Data on sheets that contain tantalum: selection by work function

Which of 11 sheets that contain tantalum has a work function of 5.59 eV, within 0.04 eV? The work function is calculated for one candidate at a time, with r2SCAN in VASP. Listed below, for each candidate, is the mean nearest-neighbour distance as obtained in earlier calculations.

| candidate | mean nearest-neighbour distance (Å) |
|---|---|
| TaMoSe4 | 2.556 |
| TaWTe4 | 2.746 |
| TaMo3Se8 | 2.540 |
| TaWS4 | 2.426 |
| HfTaTe2S2 | 2.599 |
| HfTaSe2S2 | 2.529 |
| TaWSe4 | 2.553 |
| Ta2CS2 | 2.334 |
| Hf3TaSe8 | 2.632 |
| Ta3Te4S2 | 2.602 |
| ZrHfTaS6 | 2.500 |

For sheets that contain tantalum, earlier results indicate that the work function mostly falls as the mean nearest-neighbour distance rises. Candidates were therefore chosen on this basis.

The first candidate is TaWSe4, and its work function comes out as 5.44 eV.

The last value lies below the target. Moving to a smaller mean nearest-neighbour distance, HfTaSe2S2 (2.529 Å) is calculated, and 5.04 eV is obtained.

The result for HfTaSe2S2 does not follow the rule of thumb and lies further from the target. Other factors besides the mean nearest-neighbour distance evidently play a part. The search continues. With the result too low, Ta2CS2 is taken next, as its mean nearest-neighbour distance of 2.334 Å is smaller. It gives 5.61 eV.

The target of 5.59 eV is matched within the tolerance by this crystal, and the search was closed after three runs.